A series of PBEsol calculations with VASP was used to identify the thickness of a film with (11-20) faces at which the minimum direct gap of LiAlS2 (P3m1) comes to 2.72 eV, within 0.03 eV. Calculations are available only at the following settings: 5.6, 7.5, 9.4 and 11.3 Å.

The first run, at 11.3 Å, gives 2.40 eV. The first run used the extreme setting and returned a value that was too low. This left settings on a single side of it, of which 7.5 Å was tried next. The result was 2.73 eV. This lies within the tolerance of the target value, and the search therefore stops here.